Reaching a target mean nearest-neighbour distance in TiAl3CuPt (Amm2) by adjusting the pressure

We seek the pressure at which TiAl3CuPt (Amm2) has a mean nearest-neighbour distance of 2.6466 Å, to within 0.0020 Å. The answer comes from PET-MAD-S 1.6 calculations run in UPET. Calculations are available only at 0, 1.5, 3 and 6 GPa.

A first run at 0 GPa gives 2.6547 Å. Because pressure usually brings the atoms closer together, the search can respond to a value that is too high in a definite way. It continues with 1.5 GPa. That run gives 2.6460 Å. This lies within the tolerance of the target, and the search ends.